Finding a crystal with a required band gap among crystals that contain zinc

Here we search 13 crystals that contain zinc for one with a band gap of 2.23 eV, accepting a deviation of 0.10 eV. The calculations, made one candidate at a time, use HSE06 in the unnamed plane-wave code. All structures had been relaxed beforehand, using r2SCAN.

To guide the search we use the mean atomic mass, which is known for each candidate and shown in the following table.

| candidate | mean atomic mass (u) |
|---|---|
| Mg2ZnCd3O6 (Cm) | 46 |
| ZnTe (zinc blende) | 96 |
| ZnPbO3 (R-3) | 64 |
| MgZn2C3N6 (C2/m) | 23 |
| ZnSnPb2Te4 (P2/m) | 139 |
| Zn2CdTe2S (Cm) | 88 |
| SrZn2O3 (Immm) | 44 |
| TiZnN2 (P3m1) | 35 |
| BaZnSO (Cmcm) | 63 |
| SrMg2ZnIn (I4mm) | 63 |
| Zn5Cd2S7 (R3m) | 55 |
| Zn4TeSe2S (Pmm2) | 72 |
| ZnCd2C3N6 (C2/m) | 34 |

To choose among the candidates, we can draw on earlier results for crystals that contain zinc. In these, crystals with a higher mean atomic mass mostly have a smaller band gap.

The first candidate is SrMg2ZnIn, with a calculated band gap of 0.00 eV. The result falls short of the target. Following the rule of thumb, we move to a lower mean atomic mass and calculate MgZn2C3N6, whose mean atomic mass is 23 u. The result is 3.78 eV. A linear estimate from the last two results suggests a mean atomic mass of roughly 39 u. Among those left, TiZnN2 is the nearest, at 35 u. Its result is 2.15 eV. Its value matches the target of 2.23 eV within the tolerance, so this crystal is the one we sought.